## Searching crystals of space group P-3m1 for a target band gap

This search covered 9 crystals of space group P-3m1 and sought a band gap of 2.615 eV, within 0.040 eV. Each candidate was calculated individually with HSE06+D3(BJ)-ATM using the unnamed plane-wave code. The crystal structures had been relaxed with PBEsol before these calculations. Each candidate is listed below together with its known mean atomic mass.

| candidate | mean atomic mass (u) |
|---|---|
| Mg2ZnO3 | 27.0 |
| Sm2TeS2 | 98.5 |
| Nd2TeS2 | 96.0 |
| Sc2InN3 | 41.1 |
| ScGaCu2O4 | 38.2 |
| AlGaCu2O4 | 36.0 |
| Y2InN3 | 55.8 |
| GaInCu2O4 | 47.0 |
| La2TeS2 | 93.9 |

The selection relied on a trend observed earlier for crystals of space group P-3m1: where the mean atomic mass was higher, the band gap was mostly smaller.

The search started with Mg2ZnO3 and obtained 4.943 eV. This result was too high, so a crystal with a higher mean atomic mass was taken next: La2TeS2, with 93.9 u, gave 2.612 eV. This crystal was accordingly the one sought, and no further candidates were examined after two runs.